At what biaxial strain in the (0001) plane does the mean nearest-neighbour distance of Zn2SeS (P3m1) come to 2.42 Å? A result within 0.01 Å is accepted, and each run is made with PBE in VASP 6.6.1. It is assumed that runs are possible at -1.5, 0, +1.5 and +3 % and at no other settings.

The search is begun at 0 %, where 2.39 Å is found.

It is known that stretching a crystal usually moves its atoms apart. With the current value too low, the setting is therefore moved to +1.5 %, and 2.40 Å is obtained.

The target has been approached but not reached. Continuing in the same direction, +3 % is chosen, and 2.42 Å is obtained.

This is within the tolerance, and the search is ended.